Goal: find one of 14 gallium-doped crystals that contain oxygen with a maximum gap near the Fermi level of 3.265 eV, within 0.200 eV. Candidates are calculated one by one with PBEsol in VASP 6.6.1. For each candidate, the change in volume per atom is known from earlier calculations. The table shows these values.

\begin{tabular}{lrrr}
\hline
candidate & crystal structure & defect & change in volume (\%) \\
\hline
GeSn3O8 & Cmmm & Ga-doped, cell of 24 atoms & -1.7 \\
MgZn4CdO6 & Pmm2 & Ga-doped, cell of 24 atoms & 0.6 \\
SiGeO4 & P-42\_1m & Ga-doped, cell of 24 atoms & 1.0 \\
Mg2TiSiO6 & R3 & Ga-doped, cell of 40 atoms & 2.5 \\
In2CdO4 & spinel & Ga-doped, cell of 28 atoms & -1.6 \\
Na2MgC2O6 & R-3 & Ga-doped, cell of 44 atoms & 3.9 \\
Y2Si2O7 & C2/m & Ga-doped, cell of 33 atoms & 2.4 \\
TiSi2GeO8 & Pm & Ga-doped, cell of 48 atoms & 0.6 \\
Al2O3 & R-3c & Ga-doped, cell of 40 atoms & 0.8 \\
ZnAg2O4 & I4\_1/amd & Ga-doped, cell of 28 atoms & 0.1 \\
Zn2GeSnO6 & R3 & Ga-doped, cell of 40 atoms & 0.6 \\
LiCd5O3F5 & R3m & Ga-doped, cell of 28 atoms & -3.7 \\
ZnCdSiGeO6 & R3 & Ga-doped, cell of 40 atoms & -0.3 \\
Ni2SiO4 & spinel & Ga-doped, cell of 28 atoms & 1.5 \\
\hline
\end{tabular}

The choice follows a trend seen in earlier results for gallium-doped crystals that contain oxygen. When the change in volume per atom is larger, the maximum gap near the Fermi level is mostly larger too.

1. The first candidate is Ga-doped Na2MgC2O6. Its maximum gap near the Fermi level comes out as 4.366 eV.
2. Above the target, so we move to a smaller change in volume per atom. Ga-doped Mg2TiSiO6 has 2.5 % and gives 3.280 eV.

With 3.280 eV, Ga-doped Mg2TiSiO6 meets the target of 3.265 eV. The search used two runs.